This search finds the biaxial strain in the (0001) plane for which InCuSe2 (R-3m) reaches a volume per atom of 20.300 Å³, with a tolerance of 0.070 Å³. Runs use HSE06 in the unnamed plane-wave code. Runs are possible only at -1.5, 0, +1.5 and +3 %.

Starting at 0 % gives 20.430 Å³.
The value is too high. Since stretching a crystal usually gives it more volume, the next run uses -1.5 %, which gives 20.081 Å³.
Look at -1.5 % and 0 %. No other setting lies between them. The target of 20.300 Å³ falls between their results. But both results miss the tolerance. So the search ends with 0 % as the closest, at 20.430 Å³. Drawing a straight line between the two results gives about -0.6 %.